Among 15 cerium-doped crystals, one with a change in volume per atom of 6.37 %, within 0.30 %, is wanted. Calculations with PET-OMat-S in UPET treat one candidate at a time. The following table gives the distance to the site's neighbours of the candidates. The values come from earlier calculations.

| candidate | crystal structure | defect | mean distance to neighbours (Å) |
|---|---|---|---|
| SrTiO3 | cubic perovskite | Ce-doped, cell of 40 atoms | 2.139 |
| ScInO3 | R3c | Ce-doped, cell of 40 atoms | 2.279 |
| LaAgO2 | R-3m | Ce-doped, cell of 28 atoms | 2.311 |
| In2O3 | R-3c | Ce-doped, cell of 30 atoms | 2.332 |
| LaAuPb | P6_3mc | Ce-doped, cell of 24 atoms | 3.530 |
| CaF2 | fluorite | Ce-doped, cell of 24 atoms | 2.474 |
| MoN | P6_3/mmc | Ce-doped, cell of 32 atoms | 2.363 |
| Al2O3 | C2/m | Ce-doped, cell of 30 atoms | 2.156 |
| HfN | rock salt | Ce-doped, cell of 32 atoms | 2.385 |
| HfO2 | P2_1/c | Ce-doped, cell of 24 atoms | 2.281 |
| Cs2LiLuCl6 | Fm-3m | Ce-doped, cell of 40 atoms | 2.740 |
| Si2GeN4 | Pm | Ce-doped, cell of 28 atoms | 2.136 |
| Al3InO6 | R3 | Ce-doped, cell of 40 atoms | 2.253 |
| HfSi5N8 | Pm | Ce-doped, cell of 42 atoms | 2.164 |
| La2O3 | P-3m1 | Ce-doped, cell of 30 atoms | 2.474 |

Among cerium-doped crystals, a larger distance to the site's neighbours has in earlier results mostly gone together with a smaller change in volume per atom. The search draws on this tendency.

1. Starting with Ce-doped In2O3, we obtain 2.16 %.
2. The result falls short of the target. We therefore turn to Ce-doped Si2GeN4, whose distance to the site's neighbours of 2.136 Å is smaller. Its value is 6.09 %.

With this result the target is met within the tolerance. This crystal is the answer, and the search took two runs.